Finding the pressure at which W3Se4O5 (Amm2) reaches a target change in volume per atom

We look for the pressure at which W3Se4O5 (Amm2) has a change in volume per atom of -4.18 %. A difference of 0.20 % is allowed. The runs use rev-vdW-DF2 in VASP 6.6.1. Only a fixed set of settings can be used. These are 0.5, 1, 1.5 and 2 GPa.

The first setting is 2 GPa. It gives -5.53 %. We started at an extreme setting. The value there is too low. This leaves settings on one side only. Next comes 1.5 GPa, with a result of -4.31 %. This is close enough to -4.18 %. The search ends after two runs.